Calculations with PBEsol (GPAW) were used to establish which thickness of a film with (100) faces brings the band gap of AuPS4 (I-4) to 0.53 eV, with a tolerance of 0.03 eV. For every crystal, the structure entering these calculations had first been relaxed with PBE. Runs are restricted to 6.6, 9.8, 13.1 and 16.4 Å.

At 13.1 Å, the initial value is 0.46 eV. With the result too low and no direction yet known, a second calculation at 6.6 Å gives 0.98 eV. The target lies between the results at 6.6 Å and 13.1 Å, so the next run is at 9.8 Å, between the two, and gives 0.53 eV. With this value inside the tolerance, the search is complete.